# The effective hole mass of crystals of four elements and the search for a target value

Among 13 crystals of four elements, we search for one with an effective hole mass of 2.144 mₑ within 0.100 mₑ, calculating each candidate separately with PBE in VASP 6.6.1. Values of band gap from earlier calculations are collected for all candidates in the following table.

```
candidate,structure,band gap (eV)
Li4TiS3O,Cmc2_1,1.81
NaSnBr2F,P4/mmm,0.43
Sc4CdAs4S,R3m,1.41
VBi2AsO8,I-4,2.42
LuScTa2Se8,Cm,0.67
Al2In2SiO8,C2/m,1.67
LiPbBO4,I-4,1.29
Cs2InTlCl6,Fm-3m,2.51
ZrTiSn2O6,P4/mmm,1.20
LuZnAlC2,P-4m2,0.62
Y2TaNbO8,P-4m2,1.88
MgZn5Sn2Te8,P3m1,0.65
BaCaZr2O6,Cmcm,3.46
```

Earlier results for crystals of four elements show that those with a larger band gap mostly have a larger effective hole mass. This was used to guide the choice of the next candidate.

1. Starting with LuScTa2Se8, the calculated effective hole mass is 0.514 mₑ.
2. The value lies below the target. The next candidate, Y2TaNbO8, has a larger band gap of 1.88 eV and gives 2.872 mₑ.
3. A straight line through the last two results puts the target at a band gap of about 1.51 eV. Of the remaining candidates, Sc4CdAs4S comes nearest (1.41 eV), and it gives 2.152 mₑ.

The result matches the target of 2.144 mₑ within the tolerance, so this crystal is the one sought.